Among 9 films that contain zinc, one with an ionisation energy of 5.5 eV, within 0.1 eV, is sought. Calculations use HSE06@PBE in GPAW 26.7.0, one candidate per run. The geometries used here come from an earlier relaxation with r2SCAN. Candidate band gaps from earlier calculations are tabulated below.

<table>
<tr><th>candidate</th><th>crystal structure</th><th>film</th><th>band gap (eV)</th></tr>
<tr><td>ZnCdHgTe3(010)</td><td>Imm2</td><td>9.0 Å</td><td>1.79</td></tr>
<tr><td>MgZn2O3(010)</td><td>Imm2</td><td>9.7 Å</td><td>3.51</td></tr>
<tr><td>Ca2ZnN2(100)</td><td>I4/mmm</td><td>3.6 Å</td><td>1.25</td></tr>
<tr><td>ZnCd2SeS2(100)</td><td>I-4m2</td><td>4.1 Å</td><td>2.87</td></tr>
<tr><td>Zn3TeSeS(100)</td><td>Imm2</td><td>4.0 Å</td><td>2.82</td></tr>
<tr><td>MgZnSeS(11-20)</td><td>R3m</td><td>8.1 Å</td><td>3.53</td></tr>
<tr><td>Zn2TeSe(11-20)</td><td>P3m1</td><td>8.4 Å</td><td>2.73</td></tr>
<tr><td>Zn5HgTe6(010)</td><td>Cm</td><td>13.0 Å</td><td>2.03</td></tr>
<tr><td>ZnBeCdSe3(11-20)</td><td>P3m1</td><td>4.0 Å</td><td>3.44</td></tr>
</table>

Earlier results for films that contain zinc show that a larger band gap mostly goes with a higher ionisation energy. This guides the choice among films that contain zinc.

Starting with ZnCd2SeS2(100), the calculated ionisation energy is 6.3 eV.

Since the value exceeds the target, Zn2TeSe(11-20) is chosen next for its smaller band gap of 2.73 eV. Result: 6.0 eV.

The last value is too high. Moving to a smaller band gap, the next candidate is Zn5HgTe6(010), with 2.03 eV. It gives 5.5 eV.

This crystal meets the target of 5.5 eV within tolerance. The search ends after three runs.